## How I found the thickness of a film with (11-20) faces for a chosen mean nearest-neighbour distance in Si2GeC (R3m)

I wanted to find the thickness of a film with (11-20) faces at which Si2GeC (R3m) has a mean nearest-neighbour distance of 2.014 Å, give or take 0.001 Å, and used PBEsol in GPAW to get there. Keep in mind that I can only compute at 5.1, 6.7, 8.4 and 10.1 Å.

My first run was at 5.1 Å, which gives 1.998 Å.

A run at one limit of the range gave a value that is too low. The search can only move inward from there. Next comes 6.7 Å, with a result of 2.005 Å.

That step went the right way but not far enough, so I went further, to 8.4 Å. It gives 2.014 Å.

This is close enough to 2.014 Å, so no further runs were needed.

The table below lists all of these runs in the order I ran them.

| thickness (Å) | mean nearest-neighbour distance (Å) |
|---|---|
| 5.1 | 1.998 |
| 6.7 | 2.005 |
| 8.4 | 2.014 |